### Tuning the mean nearest-neighbour distance of VPt2 (Immm) by thickness of a film with (010) faces

Target: mean nearest-neighbour distance of VPt2 (Immm) equal to 2.6704 Å ± 0.0002 Å, varying the thickness of a film with (010) faces. Method: MEAM, run in LAMMPS. Only the settings 3.8, 5.7, 7.6 and 9.4 Å can be computed.

Run 1: at 3.8 Å, result 2.5520 Å. An extreme setting was used first and gave a value below the target. The search is thus confined to the settings on the opposite side, of which 5.7 Å is taken next. It yields 2.6703 Å. The result lies within the tolerance, so the search ends here.